# Finding a suitable maximum atomic spin moment among films that contain nickel

The task is to find, among 14 films that contain nickel, a crystal whose maximum atomic spin moment is 0.40 μB, to within 0.09 μB. Each candidate is calculated in turn with PBE in GPAW. The table below lists the density of states near the Fermi level of each candidate, taken from earlier calculations.

| candidate | crystal structure | film | DOS within 0.2 eV of the Fermi level (states/eV per atom) |
|---|---|---|---|
| MnAlNi(11-20) | P6_3/mmc | 6.2 Å | 0.9 |
| NiAu(110) | P4/mmm | 10.4 Å | 1.4 |
| FeNi2Ru(101) | – | 8 Å, Ru at the surface | 1.1 |
| KNi2S2(101) | I4/mmm | 11.0 Å | 1.0 |
| NiCu(110) | CsCl type | 6.0 Å | 1.5 |
| AlCo3Ni2Ir2(100) | – | 10 Å, Al at the surface | 1.3 |
| Ta5Fe4Ni6(110) | – | 11 Å, Fe at the surface | 0.9 |
| Co3NiB2(110) | Fmm2 | 3.6 Å | 1.1 |
| Fe3Ni2(0001) | R-3m | 4.1 Å | 1.2 |
| Fe2Ni2Pd(001) | – | 13 Å, Pd at the surface | 0.9 |
| AlCoNi(110) | half-Heusler | 3.9 Å | 1.3 |
| Co2Ni2AuPt(001) | – | 13 Å, Au at the surface | 1.3 |
| CoNiCu(110) | I4mm | 7.1 Å | 1.1 |
| AlCo2Ni2Pt(001) | – | 13 Å, Al at the surface | 1.1 |

Since earlier results for films that contain nickel show that a higher density of states near the Fermi level mostly goes with a smaller maximum atomic spin moment, we can use the density of states near the Fermi level to guide the choice. We begin with AlCo2Ni2Pt(001). Its maximum atomic spin moment comes out as 1.76 μB. This is above the target. A higher density of states near the Fermi level should help. NiAu(110) has a density of states near the Fermi level of 1.4 states/eV per atom, and its result is 0.53 μB. This is too high, so a crystal with a higher density of states near the Fermi level comes next: NiCu(110), with 1.5 states/eV per atom. It gives 0.39 μB. That is close enough to 0.40 μB, and the search ends with this crystal.